# A target formation energy among crystals that contain bismuth

We search 11 crystals that contain bismuth for a formation energy of -0.900 eV/atom within 0.070 eV/atom, calculating each candidate separately with PBEsol in VASP. Earlier calculations supply these values of the mean nearest-neighbour distance for the candidates:

```
candidate,structure,mean nearest-neighbour distance (Å)
LaGaBi2Br3,P4/mmm,2.961
LaTi2BiO6,Pmm2,1.981
Ni3CuSn2Bi,Cm,2.521
LiBi,CsCl type,3.086
Li5BiO,F-43m,2.134
CrBiO3,P4mm,2.009
InBiSbAs,R3m,2.943
TaBi2AsO8,P2/c,1.879
CaMg2BiAs,P3m1,2.816
Pb4Bi2O,I4/mmm,2.742
AuPd2Bi,Heusler,2.845
```

Earlier results for crystals that contain bismuth show that those with a larger mean nearest-neighbour distance mostly have a higher formation energy. This guides the choice among the candidates.

1. First, we calculate LiBi and obtain -0.399 eV/atom.
2. Since the value is too high, we move to a smaller mean nearest-neighbour distance and calculate CaMg2BiAs (2.816 Å), which yields -0.724 eV/atom.
3. A linear estimate from the last two results places the target near a mean nearest-neighbour distance of 2.670 Å. The closest remaining candidate is Pb4Bi2O, at 2.742 Å, which yields -0.243 eV/atom.
4. The rule of thumb fails for Pb4Bi2O, whose result moves away from the target. Other factors besides the mean nearest-neighbour distance matter. To bring the value down, the next candidate is Ni3CuSn2Bi, with a smaller mean nearest-neighbour distance of 2.521 Å. It gives -0.071 eV/atom.
5. Against the rule of thumb, Ni3CuSn2Bi lands further from the target. The mean nearest-neighbour distance alone does not decide the outcome. To bring the value down, the next candidate is Li5BiO, with a smaller mean nearest-neighbour distance of 2.134 Å. It gives -0.906 eV/atom.

The result falls within the tolerance of the target, so this crystal is the one sought, found after five runs.